Goal: an electronic permittivity of 2.055 for MgF2 (P4_2/mnm), within 0.020, by varying the share of Mg replaced by Zn. All runs use r2SCAN in the unnamed plane-wave code. Each run must use one of the following settings: 0, 25, 50, 75 and 100 %.

Run 1 at 100 %: 2.417. The first run was made at an end of the range, and its value exceeds the target. This leaves settings on one side only, and 50 %, run next, gives 2.172. From a straight line through the last two results, the target lies near 26 %. At 25 %, the closest available setting, the result is 2.057. The tolerance is met, which completes the search after three runs.